Determination of the pressure that gives AgW3 (P2/m) a prescribed mean nearest-neighbour distance

For AgW3 (P2/m), the pressure is sought at which the mean nearest-neighbour distance equals 2.6974 Å, within 0.0020 Å. Calculations with PBE, carried out in VASP, provide the answer. It should be understood that results can be obtained solely at 0, 2.5, 5 and 7.5 GPa.

The first run, at 0 GPa, gives 2.7007 Å.

The next run uses 2.5 GPa and gives 2.6924 Å. This setting was chosen because the value so far was too high, and pressure usually brings the atoms closer together.

The search ends without a setting that satisfies the tolerance. The closest result, 2.7007 Å, belongs to 0 GPa. The target of 2.6974 Å lies between the results for 0 GPa and 2.5 GPa, and a straight line between them meets it at about 1.0 GPa.